To find which of 12 crystals of space group P3m1 reaches a transverse speed of sound of 1.65 km/s within 0.08 km/s, calculations with SevenNet-0+D3(BJ) in SevenNet are made candidate by candidate. Already known for each candidate is the mean atomic mass, given in the following table.

```
candidate      mean atomic mass (u)
MgZnCd2Se4                    78.80
GaAlN2                        31.18
GaInN2                        53.14
YScInN3                       48.45
YScGaN3                       40.93
AlGa3Sb2As2                   78.69
Y3ScAl4In4N12                 43.62
RbK2Nb3O9                     39.09
ScAlInN3                      38.13
LaNdO3                        66.23
MgZnCd2O4                     47.31
YSc3Al4In4N12                 39.96
```

The choice is guided by earlier results for crystals of space group P3m1: in these, a higher mean atomic mass mostly comes with a lower transverse speed of sound.

For ScAlInN3, the first candidate, the result is 3.81 km/s. With the result above the target, AlGa3Sb2As2 is chosen for its higher mean atomic mass of 78.69 u. It gives 1.93 km/s. Next, because the value is too high, comes MgZnCd2Se4, whose mean atomic mass of 78.80 u is higher. Its result is 1.60 km/s. The crystal thus meets the target within the tolerance, and the search ended.